### Finding the share of N replaced by P that gives BN (zinc blende) a chosen density

This example asks at which share of N replaced by P the density of BN (zinc blende) equals 3.536 g/cm³, to within 0.030 g/cm³. We answer it by calculations in UPET with PET-MAD-S 1.6. Calculations are available only at the following settings: 0, 25, 50, 75 and 100 %.

The first run, at 25 %, gives 3.247 g/cm³. The result is too low, but one run says nothing about the direction. A second run at 50 % gives 3.144 g/cm³. The direction was wrong, so we go the other way, to 0 %. The result is 3.519 g/cm³. This is within the tolerance of the target, so the search ends here.

For reference, the runs described above are collected in the following table, in the order they were carried out.

```
share replaced (%)  density (g/cm³)
25                            3.247
50                            3.144
0                             3.519
```